We searched 15 crystals that contain gallium for one with an elastic constant C13 of 57.45 GPa, within 3.00 GPa, calculating the elastic constant C13 of each candidate in turn with r2SCAN in VASP 6.6.1.

Earlier calculations had given the formation energy for every candidate. The values were as follows.

| candidate | structure | formation energy (eV/atom) |
|---|---|---|
| Ga3As2P | I-4m2 | −0.4700 |
| Al2GaBiAs2 | P3m1 | −0.2953 |
| Ga4SeC2S | I-4 | −0.2430 |
| Ga2In5As7 | R3m | −0.3841 |
| ScGaAg2S4 | I-42m | −0.9434 |
| GaHgSbSe | R3m | −0.2879 |
| GaBSb2 | P-4m2 | 0.2004 |
| Ga3AsP2 | I-4m2 | −0.4934 |
| Ga5BAs6 | P3m1 | −0.2889 |
| Ga4InAs5 | I-4 | −0.4382 |
| Ga2SiSe | I-42d | −0.3084 |
| Al4GaIr5 | P4/mmm | −0.9379 |
| AlGaInN3 | P6_3mc | −0.7289 |
| Ga4SbAs2P | P-42m | −0.3734 |
| GaIn2Sb2P | I-4m2 | −0.2424 |

Earlier results for crystals that contain gallium showed that those with a higher formation energy mostly had a lower elastic constant C13, and this guided the choice of candidates.

The search began with Ga4SbAs2P. Its elastic constant C13 was calculated as 48.64 GPa. Since the value was too low, the next candidate had a lower formation energy. This was Ga4InAs5, with a formation energy of −0.4382 eV/atom, and it gave 49.34 GPa. Because the last result was too low, Ga3AsP2, with a lower formation energy of −0.4934 eV/atom, was calculated next and gave 57.86 GPa. That result matched 57.45 GPa within the tolerance, so the search stopped after three runs.